**Locating the thickness of a film with (11-20) faces at which MgZnCdO3 (P3m1) reached the desired minimum direct gap**

In this section, the thickness of a film with (11-20) faces was sought at which the minimum direct gap of MgZnCdO3 (P3m1) reached 1.19 eV to within 0.02 eV. The runs were made with PBE in VASP. Calculations could be performed at 5, 6.7, 8.4 and 10.1 Å, and at these settings alone.

The first run, at 5 Å, gave 1.56 eV. The first run used the extreme setting at one end of the available range, and its value was already too high. Only settings on one side of it could therefore bring the value down, and the next run used 6.7 Å, which gave 1.43 eV. Since the last step had moved toward the target without reaching it, the search went on to 8.4 Å. This gave 1.28 eV. The previous step had fallen short of the target while going in the right direction, so 10.1 Å was taken next. It gave 1.18 eV. With this value inside the tolerance, the search was complete after four runs.